Question: which of 12 crystals that contain potassium has a band gap of 1.10 eV, within 0.20 eV? The band gap is calculated for one candidate at a time with PBEsol in VASP. Already available for all candidates is the mean atomic mass, shown below.

| candidate | mean atomic mass (u) |
|---|---|
| KYHf2S6 (Amm2) | 67.73 |
| K2Li2AsBr (R3m) | 41.15 |
| KLiTaNbO6 (C2) | 41.59 |
| K2Si2O5 (I4_1/a) | 23.82 |
| KCrBiO3 (Imm2) | 58.01 |
| KGaHg2 (F-43m) | 127.50 |
| K5Sr2As3 (I4/mmm) | 59.55 |
| K3Sb (P6_3/mmc) | 59.76 |
| KGaO2 (R-3m) | 35.20 |
| K2ZrWSe6 (P4/mmm) | 82.71 |
| CsK2P (Heusler) | 60.52 |
| KFeS2 (C2/c) | 39.77 |

Earlier results for crystals that contain potassium show that those with a higher mean atomic mass mostly have a smaller band gap. This guides the choice of candidates.

1. The first candidate is KGaO2, and its band gap comes out as 3.26 eV.
2. That is too high, so a crystal with a higher mean atomic mass is next: KYHf2S6, with a mean atomic mass of 67.73 u. It gives 0.62 eV.
3. On a linear estimate, the target corresponds to a mean atomic mass of about 61.82 u. Running CsK2P, the closest remaining candidate at 60.52 u, gives 1.23 eV.

Since this crystal fits, the search stops after three runs.